Aim: find the biaxial strain in the (001) plane at which Si2CN4 (Aea2) has a minimum direct gap of 6.544 eV (tolerance 0.001 eV). Method: PBE0@PBE, run in GPAW. Geometries: taken from a prior relaxation with PBE. The available settings are 0, +1.2, +2.4 and +3.6 %. No runs are possible between or beyond them.

Starting at 0 % gives 6.546 eV. An end setting was used first and its value is too high. Only one side is left to search, and +1.2 % comes next, with 6.539 eV. Between 0 % and +1.2 % there is no further setting, and the target of 6.544 eV sits between them. Neither result is within tolerance. Nearest: 0 %, giving 6.546 eV. Interpolating linearly gives about +0.3 %.